Which of 10 crystals of space group P3m1 has a minimum optical phonon frequency of 29 cm⁻¹, within 2 cm⁻¹? The minimum optical phonon frequency is calculated with MACE-MPA-0 in MACE, one candidate at a time. Values of the bulk modulus, taken from earlier calculations, are listed for all candidates.

| candidate | bulk modulus (GPa) |
|---|---|
| Al2Ga6As7N | 73.21 |
| Mg4TeSe2S | 45.77 |
| Cd6TeSe3S2 | 40.40 |
| Ni2Ru5Si2Ge2 | 221.00 |
| Mg3Cd5O8 | 92.10 |
| TaNbN | 268.41 |
| Zr3Ta3Al2C4 | 192.16 |
| Al4Ga2As5P | 79.46 |
| WMoN2 | 202.71 |
| InCoNi2Sb | 117.98 |

For crystals of space group P3m1, earlier results link a higher bulk modulus to a higher minimum optical phonon frequency in most cases. The choice follows this rule. The first candidate is Mg4TeSe2S, with a minimum optical phonon frequency of 23 cm⁻¹. The value falls short of the target, so the next candidate has a higher bulk modulus. Al2Ga6As7N, at 73.21 GPa, gives 30 cm⁻¹. That is close enough to the target, and this crystal is the one looked for.